Our task is to find the biaxial strain in the (010) plane that brings the density of NiRuGe2 (P2_1) to 9.460 g/cm³, within 0.008 g/cm³. Each trial is a calculation with PET-MAD-S 1.6, run in UPET 0.3.1. Only a fixed set of settings can be run: 0, +0.5, +1 and +1.5 %.

At +1 %, the starting point, the value comes out as 9.348 g/cm³.

Here the result is too low. Since stretching a crystal usually lowers its density, we can tell where to look rather than guess. The next run uses 0 %, and it yields 9.457 g/cm³. This is within the tolerance of the target, so the search ends after two runs.